# Finding the biaxial strain in the (0001) plane that gives SiGe5Sn3C9 (P31m) a target band gap

The goal is a band gap of 2.05 eV, within 0.01 eV, for SiGe5Sn3C9 (P31m), and the setting we vary is the biaxial strain in the (0001) plane. All runs use HSE06@PBE in GPAW. The crystal structures used here had been relaxed beforehand with PBEsol. The calculations can only be carried out at -2, -1, 0, +1 and +2 %, so the answer has to come from among these settings.

The search begins at 0 %, where the value is 1.98 eV. The value is too low, and one run cannot show which direction helps, so we add a run at +2 %, giving 2.08 eV.

Fitting a straight line through the two most recent results gives about +1.4 %, and the nearest setting, +1 %, yields 2.05 eV. This lies within the tolerance of the target, so the search ends here, after three runs.